**Finding the number of layers at which SnS2 (CdI2 type) reaches a target ionisation energy**

The task is to tune the number of layers for SnS2 (CdI2 type) until its ionisation energy is 6.670 eV, give or take 0.008 eV. Each run is a PBEsol+D3(BJ) calculation in VASP. These calculations start from structures relaxed with PBE+D3(BJ). The setting is limited to a fixed set. It can take 1, 2, 3 and 5 layers, and nothing in between.

The first run is at 2 layers. It gives 6.706 eV. The result lies above the target. To see which way to move, we run at 1 layer. The value there is 6.739 eV.

The value moved away from the target. So we go the other way, to 5 layers. This gives 6.579 eV. The target lies between the results at 2 layers and 5 layers. So the next run is at 3 layers, between the two. It gives 6.666 eV. This meets the target of 6.670 eV. The search took four runs.

Table of runs, in the order made:

| layers | ionisation energy (eV) |
|---|---|
| 2 | 6.706 |
| 1 | 6.739 |
| 5 | 6.579 |
| 3 | 6.666 |